Progress report: searching crystals of space group R3m for a chosen density

Which of the 10 crystals of space group R3m reaches a density of 5.0 g/cm³, within 0.1 g/cm³? We answer this by calculating candidates one at a time with PET-OMat-S in UPET.

Below is the mean atomic mass of each candidate, which is available before any of the new calculations.

| candidate | mean atomic mass (u) |
|---|---|
| NbCrSiC | 46.25 |
| GaInBiAs | 117.11 |
| TiSi6C7 | 21.46 |
| ZnAl4As4Se | 55.20 |
| MnCrTe2 | 90.53 |
| ZnRuP2 | 57.10 |
| Co2IrRuSi8 | 52.99 |
| MgIrSb2 | 115.01 |
| In4Sb2PN | 93.47 |
| Al4InP4N | 36.07 |

For crystals of space group R3m, previous results suggest that the mean atomic mass and the density tend to rise together: a higher mean atomic mass mostly means a higher density. The search makes use of this.

The first candidate is Al4InP4N, and its density comes out as 3.0 g/cm³.

Too low. We therefore moved to a higher mean atomic mass and took MnCrTe2, with 90.53 u. It yields 4.9 g/cm³.

That matches the target of 5.0 g/cm³ within the tolerance, and the search ends after two runs.